**Control of the biaxial strain in the (100) plane to set the density of GaNi5P (P4/mmm)**

We determine the biaxial strain in the (100) plane at which the density of GaNi5P (P4/mmm) reaches 8.031 g/cm³ within 0.010 g/cm³, using PET-OMat-S calculations in UPET. Calculations are available only at the following settings: -1.6, -0.8, 0, +0.8 and +1.6 %.

The first run, at -1.6 %, gives 8.205 g/cm³. The current value is too high. Since stretching a crystal usually lowers its density, the next run uses 0 % and gives 8.081 g/cm³.

The linear estimate is +0.65 %. The nearest setting, +0.8 %, is calculated next and gives 8.024 g/cm³. This lies within the tolerance, and the search ends.